### Determination of the biaxial strain in the (111) plane at which CaTi4Cu3O12 (Im-3) attains a prescribed volume per atom

For CaTi4Cu3O12 (Im-3), the biaxial strain in the (111) plane is sought at which the volume per atom amounts to 9.929 Å³, with a tolerance of 0.020 Å³. Calculations with PBEsol in VASP serve to find it. The settings open to calculation are restricted to -1.5, -0.75, 0, +0.75 and +1.5 %.

A value of 10.010 Å³ results from the first run, at 0 %. Because the current result is too high and stretching a crystal usually gives it more volume, the search proceeds to -0.75 %. The value found there is 9.928 Å³. The deviation from the target of 9.929 Å³ is within the tolerance, so the search stops here, after two runs in all.